Among 13 crystals of space group I-4m2, one with a volume per atom of 27.9 Å³ (tolerance 0.4 Å³) is sought. Candidates are calculated one by one using Stillinger-Weber in LAMMPS. For guidance, the mean atomic mass of each candidate is known and tabulated here.

| candidate | mean atomic mass (u) |
|---|---|
| Cd5TeS4 | 82 |
| Hg3TeS2 | 132 |
| ZnCd2Te3 | 112 |
| Cd2HgSe2S | 103 |
| Zn5Se3S2 | 63 |
| Zn8Te4SeS3 | 76 |
| Zn3Hg2Te5 | 124 |
| CdHg4S5 | 108 |
| Cd5Te4Se | 115 |
| ZnCdTeSe | 96 |
| ZnCd4Se5 | 91 |
| Cd3Te2S | 104 |
| Zn4HgS5 | 62 |

Earlier results for crystals of space group I-4m2 show that those with a higher mean atomic mass mostly have a larger volume per atom. This guides the choice of candidates. The first candidate is Zn8Te4SeS3. Its volume per atom comes out as 24.6 Å³. Too low. Moving to a higher mean atomic mass, ZnCdTeSe (96 u) is calculated and yields 28.0 Å³. This is the crystal that was looked for, and the search ends.